### Search for a given shear modulus among crystals that contain bromine

The question addressed here is which of 13 crystals that contain bromine has a shear modulus of 15 GPa, within 1 GPa. The shear modulus is calculated for one candidate at a time with PBEsol in VASP. For each candidate the volume per atom is known from prior calculations, as set out below.

\begin{tabular}{lr}
\hline
candidate & volume per atom (Å³) \\
\hline
CsCaBr3 (cubic perovskite) & 36.003 \\
NaLiBr2 (P4/mmm) & 23.220 \\
CuBr (rock salt) & 18.248 \\
CsRbZn2Br6 (P-6m2) & 30.156 \\
CsScBr2Cl (P4/mmm) & 29.173 \\
RbInBr4 (P2\_1/c) & 34.195 \\
Cu4BrCl3 (P-43m) & 19.334 \\
La2BrCl5 (Pm) & 26.453 \\
Cs2Pb2I3Br3 (Cmmm) & 44.863 \\
Rb2TeBr6 (Fm-3m) & 34.158 \\
Ag3SBr (R3) & 21.133 \\
K4Br3F (Pm-3m) & 32.354 \\
Cs2Cd2I5Br (I4/mmm) & 39.628 \\
\hline
\end{tabular}

Prior results for crystals that contain bromine suggest that the shear modulus is mostly lower where the volume per atom is larger, and the search makes use of this relation.

1. The first calculation concerns Cs2Pb2I3Br3 and yields a shear modulus of 7 GPa.
2. As the result is too low, CsRbZn2Br6 is chosen next, its volume per atom of 30.156 Å³ being smaller. It produces 5 GPa.
3. For CsRbZn2Br6, the result moved away from the target in spite of the rule of thumb. Evidently the volume per atom is not all that matters, and further candidates are considered. Since the value falls short of the target, the search turns to a crystal with a smaller volume per atom, namely CuBr (18.248 Å³). The result is 16 GPa.

The result matches the target of 15 GPa, so this crystal is the one sought, found after three runs.